The question here was which of the 9 crystals of space group F-43m reaches a band gap of 1.99 eV to within 0.10 eV. I used HSE06@PBE in GPAW 26.7.0 and calculated the candidates one after the other. Before these calculations, I had relaxed the crystal structures with PBE. Before calculating anything, I listed the known mean atomic mass of every candidate.

| candidate | mean atomic mass (u) |
|---|---|
| Hf5SnN8 | 80 |
| Zr5SnN8 | 49 |
| ZnGa4CdO8 | 42 |
| BaCaYBiO6 | 57 |
| BaCaYAsO6 | 44 |
| SiGe5N8 | 36 |
| BaCaYSbO6 | 48 |
| KBH4 | 9 |
| Al2SbP | 52 |

Since earlier results for crystals of space group F-43m show that a higher mean atomic mass mostly means a smaller band gap, I used the mean atomic mass to decide where to look next.

I began the search with Al2SbP and obtained 0.94 eV.

Since the result was below the target, I moved to a lower mean atomic mass and tried ZnGa4CdO8 (42 u), which gave 3.32 eV.

From a linear estimate based on the last two results, the target should lie near a mean atomic mass of 48 u. The closest remaining candidate was BaCaYSbO6, at 48 u, which gave 5.16 eV.

The result for BaCaYSbO6 moved away from the target, against the rule of thumb, so the mean atomic mass is clearly not all that matters. I continued the search anyway. To bring the result down, I went to Zr5SnN8, which has a higher mean atomic mass (49 u). Its result was 2.05 eV.

So this is the crystal I was searching for, and I stopped at this point.